# Finding the share of Te replaced by Se at which Sb2Te3 (R-3m) reaches a target mean nearest-neighbour distance

At which share of Te replaced by Se does the mean nearest-neighbour distance of Sb2Te3 (R-3m) come to 2.9322 Å, within 0.0100 Å? This question is answered here with r2SCAN+D3(BJ) calculations in VASP. Only the settings 0, 33.3, 66.7, 83.3 and 100 % were available for the runs.

I started with a run at 66.7 %, which gives 2.8449 Å.

As the value so far is too low and one run gives no direction, a second calculation at 33.3 % was carried out, with the result 2.9311 Å.

This meets the target of 2.9322 Å within the tolerance, which brought the search to an end.